Calculations with r2SCAN in the unnamed code determine the biaxial strain in the (0001) plane at which Si3N4 (P31c) has a band gap of 5.889 eV, to within 0.030 eV. Structures: relaxed with PBEsol prior to these calculations. Runs are available only at -3.6, -2.4, -1.2 and 0 %.

At 0 % the result is 5.308 eV.
The first run used the setting at one end of the range, and its value came out too low. That leaves only the settings on one side, so -1.2 % is tried next. It gives 5.542 eV.
The step was in the right direction but too small. At -3.6 %, further along, the result is 5.887 eV.
This meets the target. Result: -3.6 %, 5.887 eV, after three runs.